The question is which of 11 crystals of space group C222 reaches a band gap of 1.6 eV within 0.2 eV. Calculations with HSE06 in VASP address one candidate at a time. All crystal structures come from a prior relaxation with PBE.

Candidates and their known mean atomic mass:

| candidate | mean atomic mass (u) |
|---|---|
| ZrHfTi2O8 | 41.1 |
| ZnCdHg8S10 | 105.2 |
| WMo2Si6 | 60.5 |
| Ti2SnO6 | 34.5 |
| TiSn3O8 | 44.3 |
| ZrHf2TiO8 | 52.0 |
| GaAlAs2 | 61.6 |
| Hf2GeO6 | 58.4 |
| ZrGe3O8 | 36.4 |
| ZrHfSi2O8 | 37.8 |
| Cd6TeSeS4 | 84.1 |

Among crystals of space group C222, a higher mean atomic mass mostly goes with a smaller band gap, according to earlier results. The search uses this.

First candidate: ZrHf2TiO8. Its band gap is 4.5 eV. Too high. Next is Cd6TeSeS4, with the higher mean atomic mass of 84.1 u, giving 1.6 eV. With a target of 1.6 eV, this crystal meets the criterion, and no further crystals are needed.